We want the biaxial strain in the (10-10) plane at which the density of CdSnO3 (R-3) reaches 7.068 g/cm³, within 0.020 g/cm³. PBEsol calculations in VASP 6.6.1 answer this. Our data set gives results at 0, +1, +2 and +3 % only.

The first run, at 0 %, gives 7.098 g/cm³. Our current result is too high. Because stretching a crystal usually lowers its density, we choose +2 % next. That run gives 6.946 g/cm³.

The results at 0 % and +2 % bracket the target. The next run, at +1 %, lies between them and yields 7.021 g/cm³. The search ends without a match. Results for 0 % and +1 % bracket the target of 7.068 g/cm³, but both miss the tolerance. We report 0 % as the closest, at 7.098 g/cm³. Linear interpolation puts the target near +0.4 %.

The table below gives the runs in the sequence they were made.

| strain (%) | density (g/cm³) |
|---|---|
| 0 | 7.098 |
| 2 | 6.946 |
| 1 | 7.021 |